# Biaxial strain in the (001) plane as a means of setting the Drude plasma energy of Mo (bcc)

Using VASP with PW91, we determine the biaxial strain in the (001) plane at which the Drude plasma energy of Mo (bcc) comes to 8.692 eV, allowing a tolerance of 0.020 eV. Runs are limited to -1.6, -0.8, 0, +0.8 and +1.6 %, and no intermediate settings are available.

At 0 %, the starting point, the result is 8.571 eV.

This is too low, and a single run does not show which way to go, so a second run is made at -0.8 %. It gives 8.692 eV.

This lies within the tolerance, and the search is complete after two runs in total.